# Search among crystals that contain potassium for a given shear modulus

Among 14 crystals that contain potassium, one with a shear modulus of 32.2 GPa, within 3.0 GPa, is sought. Each candidate gets its own MACE-MPA-0 calculation in MACE 0.3.16. The candidates, with volume per atom as known from earlier calculations:

| candidate | structure | volume per atom (Å³) |
|---|---|---|
| K2TaBiO6 | Fm-3m | 14.34 |
| CsKSnCl6 | F-43m | 32.25 |
| CsRbKScH6 | F-43m | 19.93 |
| KLuSn2O6 | P4/mmm | 13.30 |
| RbK2AuO | P4/mmm | 30.93 |
| K2TaRuO6 | Fm-3m | 12.67 |
| KScZr2O6 | Amm2 | 14.76 |
| KMg2InS4 | I-42m | 25.91 |
| KSr2AsCl2 | P-6m2 | 32.22 |
| KYMgN2 | P-4m2 | 21.09 |
| KMgBO3 | P6_3/mmc | 11.36 |
| K2TaSbO6 | P4/mmm | 13.05 |
| KYSn2O6 | P4/mmm | 13.46 |
| KLaRu2Se6 | P4/mmm | 23.73 |

Earlier results for crystals that contain potassium show that those with a larger volume per atom mostly have a lower shear modulus. This guides the choice.

1. The first candidate is RbK2AuO. Its shear modulus comes out as 10.4 GPa.
2. That is below the target, so the next candidate should have a smaller volume per atom: KMg2InS4, whose volume per atom is 25.91 Å³. It gives 11.4 GPa.
3. To raise the result, the next crystal has a smaller volume per atom: KYMgN2, at 21.09 Å³. Its calculation gives 20.7 GPa.
4. The last two results give a linear estimate of about 15.13 Å³ for the volume per atom. Among the remaining crystals KScZr2O6 is closest, at 14.76 Å³. It gives 30.7 GPa.

Found after four runs: this crystal is within the tolerance of the target value.